Matching a required minimum direct gap within a set of single layers

Using r2SCAN+D3(BJ)-ATM in the unnamed code, the minimum direct gap is calculated for one candidate after another, in order to find which of 16 single layers reaches 1.847 eV within 0.090 eV. For each candidate, the mean nearest-neighbour distance has already been calculated. The values are as follows.

| candidate | mean nearest-neighbour distance (Å) |
|---|---|
| MoTeS | 2.523 |
| GeBiTe3 | 2.667 |
| Li3AlGa2S6 | 2.319 |
| Sn2SeS3 | 2.592 |
| PtTeSe | 2.590 |
| WTeS | 2.523 |
| Sn4Se5S3 | 2.633 |
| ZrHfSn2S8 | 2.539 |
| CdMoTeO6 | 1.860 |
| NaNbCl6 | 2.412 |
| GaS | 2.328 |
| Sn4Se7S | 2.674 |
| CaBiS2F | 2.495 |
| InSe | 2.645 |
| BiSbTe2Se | 2.974 |
| WSeS | 2.450 |

The choice is guided by earlier results for single layers: where the mean nearest-neighbour distance is larger, the minimum direct gap mostly takes a smaller value.

The first crystal calculated is MoTeS, with a result of 0.374 eV.

The result lies below the target. The next choice is therefore GaS, whose mean nearest-neighbour distance of 2.328 Å is smaller. Its result is 3.259 eV.

The last two results suggest, by a linear estimate, a mean nearest-neighbour distance of about 2.423 Å. NaNbCl6 is closest among those left, at 2.412 Å. It yields 2.619 eV.

To lower the result, the search moves to a larger mean nearest-neighbour distance: CaBiS2F, with 2.495 Å, gives 0.997 eV.

The last two results, joined by a straight line, point to a mean nearest-neighbour distance of about 2.452 Å. The nearest candidate left is WSeS (2.450 Å), which gives 1.821 eV.

As this agrees with the target value of 1.847 eV within the tolerance, this crystal is the one sought.